At which biaxial strain in the (001) plane does the density of states at the Fermi level of CdCu3O4 (Pm) equal 0.570 states/eV per atom, within 0.004 states/eV per atom? Calculations with r2SCAN in the unnamed code settle it. The crystal structures were relaxed beforehand with PBEsol. Settings are fixed in advance. They are 0, +1.2, +2.4 and +3.6 %, and runs are possible at these only.

The opening run uses 0 %. It yields 0.534 states/eV per atom.

No setting lies past the one used first. That first value was too low. The search can therefore move in one direction only. It moves to +2.4 %, which gives 0.599 states/eV per atom.

A linear estimate from the last two runs points to about +1.3 %. The closest setting that can be used is +1.2 %. The result there is 0.571 states/eV per atom.

The result meets the target of 0.570 states/eV per atom within the tolerance. The search stops after three runs.